### Screening crystals that contain niobium for a set value of density

Which of 11 crystals that contain niobium has a density of 6.123 g/cm³, within 0.200 g/cm³? The density is calculated with LDA in VASP, one candidate at a time. Listed below is the mean atomic mass, already available, for each candidate.

```
candidate            mean atomic mass (u)
NbCu5 (R-3c)                        68.44
NbTe2 (P6_3/mmc)                   116.04
LuScNb2O8 (I-4m2)                   44.48
Nb2CN (Pmm2)                        52.96
NbRe5 (Cmmm)                       170.66
TaNbCr2Al2C2 (P3m1)                 56.98
Ta2Nb2AsP3 (C2)                     89.44
TaNb3Co8 (P-4m2)                    77.59
NbWS4 (P-6m2)                       67.50
K2TaNbO6 (P4/mmm)                   44.80
Nb3Al (Pm-3n)                       76.43
```

Earlier results for crystals that contain niobium show that those with a higher mean atomic mass mostly have a higher density. This guides the choice.

1. The first candidate is TaNbCr2Al2C2. Its density comes out as 7.661 g/cm³.
2. The value lies above the target. Next comes LuScNb2O8, which has a lower mean atomic mass, namely 44.48 u, and gives 5.665 g/cm³.
3. A straight line through the two most recent points reaches the target at a mean atomic mass of roughly 47.35 u. The nearest candidate left is K2TaNbO6, at 44.80 u, and its result is 5.992 g/cm³.

This is the crystal sought. The search ends after three runs.